## Matching a wanted maximum zone-centre phonon frequency without LO shift within a set of crystals of three elements

Here we search 10 crystals of three elements for a maximum zone-centre phonon frequency without LO shift of 732.37 cm⁻¹, allowing 20.00 cm⁻¹. The calculations use PET-MAD-S 1.6 in UPET and treat one candidate at a time.

For reference, we list the bulk modulus of each candidate. These values come from earlier calculations.

| candidate | structure | bulk modulus (GPa) |
|---|---|---|
| Cd2AsCl | P3m1 | 31.5 |
| TaWC | P3m1 | 291.6 |
| ThCu2Ge2 | P4/nmm | 112.4 |
| Ru3WO8 | Pmmm | 243.9 |
| Mg4Te3S | P-4m2 | 39.3 |
| ZnCd4Te5 | Imm2 | 39.3 |
| Sr2ZnH6 | I4/mmm | 40.6 |
| ZnAl4Cu | I422 | 103.1 |
| AuPdSn8 | C222 | 53.9 |
| Al6Cu3Pt | Pm | 120.5 |

The choice is guided by what earlier results show for crystals of three elements. Within this group, a higher bulk modulus mostly comes with a higher maximum zone-centre phonon frequency without LO shift. The calculation for ZnCd4Te5 comes first and gives 173.12 cm⁻¹. This is too low, so we turn to a crystal with a higher bulk modulus: Al6Cu3Pt, whose bulk modulus is 120.5 GPa. It gives 392.56 cm⁻¹. The last two results give a linear estimate. The target should lie at a bulk modulus of about 246.2 GPa. Among those left, Ru3WO8 is closest at 243.9 GPa. It yields 722.08 cm⁻¹. Since this falls within the tolerance, this crystal is the answer, found after three runs.